# Lead-doped crystals screened for a prescribed change in volume per atom

A change in volume per atom of 2.839 %, within 0.100 %, is the target of this search among 11 lead-doped crystals. For each candidate, the change in volume per atom is obtained from a separate LDA calculation in CP2K.

The distance to the site's neighbours of each candidate, known from earlier calculations, is listed below.

```
candidate   crystal structure                      defect  mean distance to neighbours (Å)
SnBiSbTe4                 R3m  Pb-doped, cell of 28 atoms                           3.1533
GeSb2Te2S2                R3m  Pb-doped, cell of 28 atoms                           2.9747
Ge2BiSbTe5                 Cm  Pb-doped, cell of 36 atoms                           3.1177
InAs              zinc blende  Pb-doped, cell of 32 atoms                           2.7202
In4Te3                   R-3m  Pb-doped, cell of 28 atoms                           3.1454
In5AgSe8                P-42m  Pb-doped, cell of 28 atoms                           2.8033
GaInSb2                  P3m1  Pb-doped, cell of 36 atoms                           2.8545
Al4C3                    R-3m  Pb-doped, cell of 28 atoms                           2.1189
Al3BiSbAs                P3m1  Pb-doped, cell of 24 atoms                           2.8112
Al2PN                    P3m1  Pb-doped, cell of 36 atoms                           2.5282
InBi              zinc blende  Pb-doped, cell of 32 atoms                           2.9616
```

For lead-doped crystals, it is known from earlier results that a larger distance to the site's neighbours is mostly accompanied by a smaller change in volume per atom. This trend is used to select the next candidate.

The calculation of Pb-doped GaInSb2 is carried out first and gives 0.887 %. This result is below the target, so a crystal with a smaller distance to the site's neighbours is taken next: Pb-doped Al2PN, whose distance to the site's neighbours is 2.5282 Å. It gives 3.160 %. This result is above the target, so a crystal with a larger distance to the site's neighbours is taken next: Pb-doped InAs, whose distance to the site's neighbours is 2.7202 Å. It gives 1.182 %. The search was ended at this stage. According to the guiding rule and the values computed so far, a distance to the site's neighbours between 2.5282 Å and 2.7202 Å would be required. None of the untried candidates has a distance to the site's neighbours in that range. The closest value, 3.160 %, was obtained for Pb-doped Al2PN.